Search among 12 crystals of space group Pna2_1 for a minimum direct gap of 5.80 eV, within 0.10 eV. Method: PBE in GPAW, one candidate per run. All crystal structures come from a prior relaxation with PBEsol. Known mean atomic mass for all candidates:

```json
[
  {"candidate": "ScGaN2", "mean atomic mass (u)": 35.67},
  {"candidate": "MgSiSb2", "mean atomic mass (u)": 73.98},
  {"candidate": "ZnSiN2", "mean atomic mass (u)": 30.37},
  {"candidate": "MgGeAs2", "mean atomic mass (u)": 61.69},
  {"candidate": "Zn2NCl", "mean atomic mass (u)": 45.05},
  {"candidate": "ZnGeN2", "mean atomic mass (u)": 41.51},
  {"candidate": "MgSiAs2", "mean atomic mass (u)": 50.56},
  {"candidate": "SiO2", "mean atomic mass (u)": 20.03},
  {"candidate": "MgGeN2", "mean atomic mass (u)": 31.24},
  {"candidate": "MgSiP2", "mean atomic mass (u)": 28.58},
  {"candidate": "MnSiN2", "mean atomic mass (u)": 27.76},
  {"candidate": "MgSiN2", "mean atomic mass (u)": 20.10}
]
```

Guide for the choice: in earlier results on crystals of space group Pna2_1, those with a higher mean atomic mass mostly had a smaller minimum direct gap. The search begins with MgGeN2, which gives 2.87 eV. Below target. SiO2, whose mean atomic mass is lower at 20.03 u, gives 5.74 eV. This crystal satisfies the search for 5.80 eV. Total: two runs.